We look for the pressure that brings the lattice parameter a of HfO2 (P4_2/nmc) to 3.5043 Å. A deviation of 0.0040 Å is allowed. The method is PBE, in VASP. The available settings are 0, 5, 10, 15 and 20 GPa, and no others.

We begin at 0 GPa and get 3.5888 Å. At this point the value is too high. The next setting follows from a known fact: pressure usually shortens the lattice parameters. So we take 5 GPa. This gives 3.5652 Å. The last two runs give a straight line. It reaches the target at about 17.9 GPa. We run at 20 GPa, the nearest setting, and get 3.5060 Å. The value lies within the tolerance, so we stop.